**Screening crystals that contain hydrogen by band gap**

This report follows a search among 9 crystals that contain hydrogen. The target is a band gap of 2.80 eV within 0.10 eV, and we calculate each candidate with AM05 in Elk. These calculations start from structures that we relax beforehand with PBEsol.

We already know the mean atomic mass of all candidates, as the following table shows.

| candidate | mean atomic mass (u) |
|---|---|
| NaH (rock salt) | 12.00 |
| Na4H3Cl (Pm-3m) | 16.30 |
| LiH (rock salt) | 3.97 |
| Na2PdH2 (I4/mmm) | 30.88 |
| KNaH2 (P4/mmm) | 16.03 |
| Li2PdH2 (I4/mmm) | 24.46 |
| KH (rock salt) | 20.05 |
| Cu2PdH2 (I4/mmm) | 47.11 |
| RbH (rock salt) | 43.24 |

Earlier results for crystals that contain hydrogen show that those with a higher mean atomic mass mostly have a smaller band gap, and this guides the choice.

The search begins with Li2PdH2. Its band gap is 0.00 eV. The last value lies below the target, so the next candidate needs a lower mean atomic mass. We choose LiH (3.97 u), which gives 2.73 eV. This crystal is the one the search looks for, so it ends here.